## Finding the share of Rb replaced by Na at which RbLiO (Pnma) reaches a set lattice parameter b

This search varies the share of Rb replaced by Na for RbLiO (Pnma). The target lattice parameter b is 3.43 Å, within 0.01 Å. Each run is a calculation with PBEsol in ABINIT. The choice of setting is limited to 0, 25, 50 and 100 %.

First run at 100 %. Result: 3.34 Å.
The value from the first run is too low. That run used an extreme setting, so only one direction is left. We take 50 % next. The result is 3.43 Å.
This matches 3.43 Å within the tolerance. The search stops after two runs.